Target: a band gap of 1.2 eV, within 0.2 eV. Candidates: 8 crystals of space group Pna2_1. Method: PBEsol in GPAW, one calculation at a time. Below is the volume per atom for each candidate, taken from earlier calculations.

| candidate | volume per atom (Å³) |
|---|---|
| MgSiSb2 | 29.820 |
| MgSiN2 | 10.713 |
| MgSiP2 | 20.883 |
| MgSiAs2 | 23.506 |
| SiO2 | 14.951 |
| MgGeAs2 | 24.760 |
| BeSiN2 | 8.430 |
| CdP2 | 22.782 |

Among crystals of space group Pna2_1, earlier results link the two properties. When the volume per atom is larger, the band gap is mostly smaller. The choice follows this.

The first candidate is MgGeAs2. Its band gap comes out at 0.8 eV. The value falls short. The choice moves to a smaller volume per atom: MgSiAs2, at 23.506 Å³. It gives 1.3 eV. That is close enough to 1.2 eV. This crystal is the answer.